Calculations with PBEsol, run in VASP 6.6.1, were used to find the biaxial strain in the (001) plane that brings the volume per atom of ErNiSb (half-Heusler) to 19.7 Å³, allowing a deviation of 0.1 Å³. Calculations for this entry are available only at -2.25, -1.5, -0.75 and 0 %.

At 0 %, the starting point, the calculation yields 20.4 Å³. So far the result is too high. It is known that stretching a crystal usually gives it more volume, so −0.75 % is the natural next step, and it gives 20.2 Å³. A straight line through the last two runs reaches the target at about −2.63 %. The nearest available setting is −2.25 %, which gives 19.7 Å³. This meets the target of 19.7 Å³ within the tolerance, and the search is complete.